The question was which of 14 crystals that contain silicon would reach a longitudinal speed of sound of 7.42 km/s, to within 0.20 km/s. To answer it, the longitudinal speed of sound was calculated for one candidate after another with PET-OMAD-S+D3(BJ), using UPET 0.3.1.

Earlier calculations had given the volume per atom for each candidate, as shown in the following table.

```
candidate,volume per atom (Å³)
LiAlSi2N4 (I-4),9.5
Zn2Cu4SiGeSe8 (Amm2),20.4
Hf3Si3N8 (P-6),13.1
Mg2SiSnN4 (I-4),12.0
ZnSiAsP (P-4),19.4
ZrHf3Si4Se4 (I4mm),17.0
Zn2SiGeP4 (I-4),18.7
ZnSiN2 (R-3m),8.3
Zn4SiGeSn2N8 (P1),11.8
Hf3Si3N8 (C2),11.3
NaAlSi2N4 (I-4),10.2
SiGeSe2S2 (P1),22.4
Zr3Si3N8 (C2),11.5
TiSiGeN4 (Pm),11.8
```

Among crystals that contain silicon, a larger volume per atom had mostly come with a lower longitudinal speed of sound in earlier results, so this trend was followed when picking candidates.

First, Zn2Cu4SiGeSe8 was calculated, giving a longitudinal speed of sound of 4.45 km/s. Since the result was below the target, I moved to a smaller volume per atom and took Hf3Si3N8 (P-6) (13.1 Å³). This gave 5.42 km/s. To bring the value up, a candidate with a smaller volume per atom was needed. The choice was ZnSiN2, at 8.3 Å³, and its result was 8.34 km/s. From a straight line through the last two results, the target corresponded to a volume per atom of about 9.8 Å³. Among the candidates left, LiAlSi2N4 was nearest at 9.5 Å³. Its result was 10.40 km/s. For LiAlSi2N4, the result went the wrong way, against the rule of thumb. The volume per atom was therefore not the whole story, and the search continued. To bring the value down, a candidate with a larger volume per atom was needed. The choice was Mg2SiSnN4, at 12.0 Å³, and its result was 7.40 km/s. This crystal was therefore the one sought, found after five runs.